For AlGa7N8 (Cm), we ask which strain along [010] under uniaxial stress gives a volume per atom of 11.572 Å³, with a tolerance of 0.006 Å³, and answer it with PBE runs in VASP. Runs can be performed at -1.5, -1, -0.5 and 0 %, but not at any intermediate setting.

A first run at 0 % gives 11.620 Å³. Given that stretching a crystal usually gives it more volume, we step from a result that is too high to −1 %. There we find 11.557 Å³.

We narrow the range between −1 % and 0 % with a run at −0.5 %, which gives 11.588 Å³. The search ends without a match. Results for −1 % and −0.5 %, two adjacent settings, enclose 11.572 Å³ but both miss the tolerance. We report −1 %, at 11.557 Å³, as the closest, and estimate from a straight line that the target would be reached at about −0.76 %.